Matching a target band gap among crystals that contain sulfur

Among 9 crystals that contain sulfur, one with a band gap of 1.489 eV, within 0.030 eV, was sought. Candidates were calculated one after another with B3PW91, using VASP.

Earlier calculations had given the volume per atom for each candidate, listed in the table below.

| candidate | volume per atom (Å³) |
|---|---|
| ZnCd3Te3S (Amm2) | 31.290 |
| ZnCuAgSnS4 (I-4) | 21.750 |
| ZnAg2SnS4 (I-42m) | 23.346 |
| LaSO (Cmce) | 19.497 |
| ZnCd3Se3S (Amm2) | 26.730 |
| Cd2PbS3 (P-3m1) | 22.424 |
| Cu2ZnSnS4 (I-42m) | 20.271 |
| ScCdSbS (R3m) | 30.637 |
| Mg2PbS3 (P-3m1) | 20.558 |

The search was guided by a trend seen earlier for crystals that contain sulfur: where the volume per atom was larger, the band gap was mostly smaller.

1. The calculation for ZnCd3Se3S, the starting candidate, gave 1.811 eV.
2. The result was too high, so a crystal with a larger volume per atom was taken next: ScCdSbS, whose volume per atom is 30.637 Å³. It gave 1.512 eV.

As this crystal met the target of 1.489 eV, it was taken as the result of the search.